The aim here is to find the pressure that gives ZnPt (P4/mmm) a lattice parameter c of 3.45 Å, within 0.01 Å. I ran the calculations with PET-OMAD-S in UPET. Runs can be done at 0, 2.5, 5 and 7.5 GPa and at no other setting.

I began with a run at 5 GPa and got 3.43 Å. The value so far is too low. Since pressure usually shortens the lattice parameters, I moved to 0 GPa, which gave 3.47 Å. Following a straight line through the last two runs leads to about 2.5 GPa. The nearest available setting, 2.5 GPa, gave 3.45 Å. Since this lies within the tolerance, no further runs were needed. The search took three runs in total.